Identifying a crystal with a specified bulk modulus among crystals of the Cu3Au type

The aim was to find which of 9 crystals of the Cu3Au type has a bulk modulus of 196.23 GPa, within 4.00 GPa. Candidates were calculated one after another using EAM in LAMMPS 22 Jul 2025. The table below lists the volume per atom of each candidate, taken from earlier calculations.

| candidate | volume per atom (Å³) |
|---|---|
| AgPd3 | 15.169 |
| CoPt3 | 13.949 |
| MgPb3 | 27.887 |
| Al3Cu | 15.563 |
| TiAg3 | 17.295 |
| ZrNi3 | 12.818 |
| AlAg3 | 16.863 |
| FePd3 | 14.033 |
| Cu3Au | 13.185 |

In earlier results for crystals of the Cu3Au type, crystals whose volume per atom is larger mostly have a lower bulk modulus. We rely on this trend when selecting candidates.

We started with CoPt3, which gave 282.89 GPa. Since the value was above the target, we chose a crystal with a larger volume per atom. The choice was TiAg3, at 17.295 Å³, which gave 109.36 GPa. Drawing a straight line through the last two results gives a volume per atom of about 15.620 Å³ for the target. We chose Al3Cu, at 15.563 Å³, and obtained 103.77 GPa. For Al3Cu, the result went in the wrong direction. The volume per atom alone therefore does not settle the outcome. Since the value was below the target, we chose a crystal with a smaller volume per atom. The choice was FePd3, at 14.033 Å³, which gave 196.69 GPa. It is therefore the crystal that was looked for. The search required four runs.